For YScSi2O7 (C2), we look for the biaxial strain in the (010) plane giving a minimum direct gap of 7.17 eV, accepting results within 0.01 eV. The calculations use G0W0@PBEsol in VASP. The crystal structures were relaxed beforehand with PBEsol. Calculations can be carried out only at 0, +1, +2 and +3 %, so any answer is restricted to these settings.

At 0 %, the initial run yields 7.47 eV. The first run used a setting at the end of the available range, and its result was too high. Only settings on one side therefore remain, and the next to try is +1 %, which gives 7.38 eV. Drawing a straight line through the two most recent points suggests about +3.3 %. The closest setting that can be used is +3 %, yielding 7.17 eV. This meets the target of 7.17 eV within the tolerance, which concludes the search.